Screening crystals that contain selenium for a target band gap

Among 8 crystals that contain selenium, the aim is to find one whose band gap is 1.84 eV, within 0.02 eV. Each candidate is calculated in turn with PBE0 using PySCF 2.15.1. Structural relaxation was done beforehand with r2SCAN+rVV10, a different method from that of the calculations themselves. For each candidate, the mean atomic mass is already known:

```
candidate  structure  mean atomic mass (u)
Ge7SnSe8          Cm                  78.7
Ge5Sn3Se8         Cm                  84.4
GeSe            Pnma                  75.8
Ge4Se3S           Pm                  69.9
SnSe            Pnma                  98.8
Sn4Se3S           Pm                  93.0
GeSn3Se4      Cmc2_1                  93.1
CdPbSeS          R3m                 107.7
```

The choice is guided by a trend seen in earlier results for crystals that contain selenium: those with a higher mean atomic mass mostly show a smaller band gap.

1. The search starts with Ge7SnSe8, whose band gap comes out as 2.14 eV.
2. Since the value is too high, the search turns to a higher mean atomic mass, choosing SnSe (98.8 u). It gives 1.85 eV.

This crystal is the one that was looked for, so the search ends after two runs.